### Determination of the biaxial strain in the (001) plane at which Si2CN4 (Aea2) attains a prescribed band gap

The task is to find the biaxial strain in the (001) plane at which the band gap of Si2CN4 (Aea2) reaches 4.240 eV, within 0.005 eV. This is answered by calculations with PBEsol in VASP. The settings for which runs can be made are limited to -2.4, -1.2, 0, +1.2 and +2.4 %. Values between or beyond these cannot be calculated.

Starting at 0 %, the calculation gives 4.277 eV. The result lies above the target, and one run alone does not indicate the direction of change. A second run at +2.4 % gives 4.242 eV. This is within the tolerance, and the search ends here.